The question is at which biaxial strain in the (001) plane the volume per atom of TaNbO5 (P2_1/m) reaches 14.026 Å³, within 0.040 Å³. Calculations with PBEsol in VASP provide the answer. Calculations are available only at 0, +1.2, +2.4 and +3.6 %, so the search is confined to these settings.

The search begins at 0 %, where the value is 13.776 Å³.

It is known that stretching a crystal usually gives it more volume. As the result so far was too low, the search continued with +1.2 %, yielding 14.005 Å³. That result falls within the tolerance, which brought the search to an end.